We search 16 crystals that contain gallium for a band gap of 1.520 eV, allowing a tolerance of 0.200 eV. Each candidate is treated individually with GPAW at the HSE06@PBE level. Structural relaxation preceded the present calculations and was carried out with PBE. The following table gives the known mean atomic mass for all candidates.

| candidate | mean atomic mass (u) |
|---|---|
| YAlGaN3 (Cm) | 37.94 |
| Ga2O3 (R-3) | 37.49 |
| AlGa2B3P3N3 (P31m) | 27.82 |
| AlGa2TlP4 (Pm) | 61.84 |
| Ga4As3P (I-42m) | 66.83 |
| Ga6AsP5 (R3) | 54.01 |
| Li4Al3GaO8 (C2) | 19.15 |
| AlGaIn2P4 (Fmm2) | 56.28 |
| Ga2InBN4 (Cm) | 40.14 |
| Ca2Al7GaO14 (P1) | 23.45 |
| Al2GaIn2P5 (Cm) | 50.82 |
| Al3GaIn4S12 (R3) | 49.73 |
| Ga4Se3S3 (P1) | 61.20 |
| LaYGa2O6 (P-3m1) | 46.33 |
| SrCa3LiGaAs4 (Cm) | 58.42 |
| Al2Ga2InSb2As3 (Cm) | 77.65 |

Within crystals that contain gallium, a higher mean atomic mass has mostly been found together with a smaller band gap in previous results, and this observation informs which candidate is examined next.

The first candidate is Ca2Al7GaO14, with a calculated band gap of 5.445 eV. The result being too high, the search proceeds to AlGa2TlP4, whose mean atomic mass of 61.84 u is higher. It returns 1.374 eV. This identifies the crystal sought, and no further candidates need to be examined.